**Searching crystals that contain zirconium for a target mean nearest-neighbour distance**

The aim is to find, among 12 crystals that contain zirconium, one with a mean nearest-neighbour distance of 1.742 Å, within a tolerance of 0.030 Å. The calculations use r2SCAN in VASP and are done one candidate at a time. The table below gives the mean atomic mass of every candidate, which is known beforehand.

| candidate | structure | mean atomic mass (u) |
|---|---|---|
| SrZr2PbO6 | Fm-3m | 57.33 |
| ZrSiN2O | Cc | 32.66 |
| ZrTi2C3 | Immm | 37.17 |
| ZrSnO4 | Cmmm | 45.66 |
| ZrTaWSi6 | P2 | 69.39 |
| Zr3HfSi2Ge2 | Pm | 81.70 |
| Zr3Bi | P6_3/mmc | 120.66 |
| Zr3HfO8 | P-4m2 | 48.35 |
| SrZrAl2O6 | R32 | 32.88 |
| Zr2Ge3Pb4C3 | P3m1 | 105.43 |
| Zr6HfMoO16 | I222 | 44.91 |
| ZrHf3Nb4N8 | P-6m2 | 69.40 |

The choice is guided by what earlier results show for crystals that contain zirconium: where the mean atomic mass is higher, the mean nearest-neighbour distance is mostly larger as well.

First we calculate Zr3HfO8, which gives 2.071 Å. The value is too high, which points to a lower mean atomic mass. The next choice, SrZrAl2O6 at 32.88 u, yields 1.958 Å. The result lies above the target, so the search moves to a lower mean atomic mass. ZrSiN2O, at 32.66 u, gives 1.727 Å. ZrSiN2O gives 1.727 Å and meets the target. In total we needed three runs.